Screening crystals that contain germanium for a target band gap

In this protocol the band gap of 12 crystals that contain germanium is calculated one crystal after the other with r2SCAN in GPAW 26.7.0 until one of them reaches 2.599 eV within 0.100 eV. All calculations start from crystal structures that had been relaxed beforehand with PBEsol. The table below gives the known mean atomic mass of all candidates.

\begin{tabular}{lrr}
\hline
candidate & structure & mean atomic mass (u) \\
\hline
GeSnO4 & I-4m2 & 42.6 \\
LaCrGe3 & P6\_3/mmc & 81.8 \\
GePbSeS & R3m & 97.7 \\
Ba2Si3Ge & C222 & 71.9 \\
CaGe2 & I4/mmm & 61.8 \\
GeC7 & P-43m & 19.6 \\
KLi3GeO4 & P-1 & 21.8 \\
ZnGeO3 & R3c & 37.2 \\
Hf5GeN8 & F-43m & 76.9 \\
Cd2Ge2Bi2AsP & C2 & 111.7 \\
NiPdPt2Si2Ge2 & Pm & 94.6 \\
SiGe & wurtzite & 50.4 \\
\hline
\end{tabular}

For crystals that contain germanium, earlier results indicate that a higher mean atomic mass mostly comes with a smaller band gap, so the next candidate is picked accordingly. For Cd2Ge2Bi2AsP, with which the search opens, the result is 0.000 eV. The result is below the target, so we continue with SiGe, a candidate with a lower mean atomic mass (50.4 u), and obtain 0.647 eV. To raise the value toward the target, a crystal with a lower mean atomic mass is chosen next: GeC7, at 19.6 u, which gives 2.610 eV. The crystal therefore matches the target within the tolerance and is the one the search was looking for.